We determine at what pressure the volume per atom of Zr (hcp) comes to 21.42 Å³ within a tolerance of 0.05 Å³. The calculations are carried out with PET-OMAD-S in UPET 0.3.1. The setup permits computations at 0, 1.5, 3 and 4.5 GPa, and no further settings are included in the series.

The first run, at 0 GPa, gives 22.46 Å³.

As the current result is too high and pressure lowers the volume per atom, the search continues on the side this indicates, with 1.5 GPa. That run gives 22.08 Å³.

Drawing a straight line through the two most recent results, we estimate that the target is reached near 4.1 GPa. We therefore run at 4.5 GPa, the closest available setting, and obtain 21.41 Å³.

The target of 21.42 Å³ is thus met within the tolerance, which concludes the search.

The runs described above are listed in the table below in the order in which they were carried out.

```
pressure (GPa),volume per atom (Å³)
0,22.46
1.5,22.08
4.5,21.41
```